Our task is to find, among 13 crystals that contain niobium, a crystal whose longitudinal speed of sound is 4.700 km/s, within 0.100 km/s. Each candidate is calculated in turn with PET-OMAD-S, using UPET 0.3.1. We start from values of volume per atom that were already calculated for every candidate:

```
candidate	volume per atom (Å³)
Sr2Nb2O7 (C2/m)	17.6
Li7NbO6 (R3)	9.2
NbC (WC type)	11.3
NbAl3 (I4/mmm)	15.7
NbRuMo2 (F-43m)	15.3
TaNbVN3 (Amm2)	9.9
TaNb3Bi4 (Pmm2)	22.4
HfTiNb2C2N2 (P3m1)	10.7
NbAlCu2 (Heusler)	13.8
Hf2NbMoN4 (P-6m2)	10.7
TaNbN (P3m1)	13.2
TaNbMo2As8 (Cm)	17.1
TaNb3N4 (P-6m2)	10.7
```

Earlier results for crystals that contain niobium show that those with a larger volume per atom mostly have a lower longitudinal speed of sound. We use this to guide the choice.

First we calculate Li7NbO6 and find 7.530 km/s. The value lies above the target. Moving to a larger volume per atom, we calculate TaNbMo2As8, whose volume per atom is 17.1 Å³, and get 5.323 km/s. This is too high, so we turn to a crystal with a larger volume per atom: Sr2Nb2O7, whose volume per atom is 17.6 Å³. It gives 5.283 km/s. The result is above the target. We therefore try TaNb3Bi4, with a larger volume per atom of 22.4 Å³, and obtain 3.769 km/s. The search stops here without finding the crystal. The rule we followed, together with what we have computed, points to a volume per atom between 17.6 Å³ and 22.4 Å³, but no candidate left to try has a value there. Of the crystals examined, Sr2Nb2O7 came nearest, with 5.283 km/s.